## Finding the pressure that gives SiGe2C (P3m1) a chosen lattice parameter a

We want the pressure that brings the lattice parameter a of SiGe2C (P3m1) to 3.015 Å, to within 0.001 Å. Calculations with rev-vdW-DF2 in VASP are used to find it. In this workflow the setting can take the values 0, 0.5, 1 and 1.5 GPa and nothing in between.

Our first setting is 0 GPa. The result is 3.029 Å.
The current value is too high. Since pressure usually shortens the lattice parameters, the next setting has to lie on the side that corrects this, which is 0.5 GPa. It gives 3.024 Å.
Fitting a straight line to the last two runs places the target at about 1.40 GPa. We take 1.5 GPa, the nearest available setting, which yields 3.014 Å.
This meets the target within the tolerance, and the search is complete after three runs.